Task: find the strain along [110] under uniaxial stress at which the uniaxial stress of SnO (P4/nmm) reaches 2.30 GPa, within 0.50 GPa. Calculations use HSE06+D3(BJ) in the unnamed plane-wave code. Runs are possible at -2.4, -1.2, +1.2 and +2.4 % only.

The first run is at -1.2 %. It gives -2.45 GPa. It is known that more stretching needs more tensile stress. The value is too low, so +2.4 % is the next setting. It gives 4.59 GPa. By a straight line through the last two results, the target lies at about +1.2 %. Closest setting: +1.2 %. It gives 2.36 GPa. The result is close enough to 2.30 GPa. The search ends here, after three runs.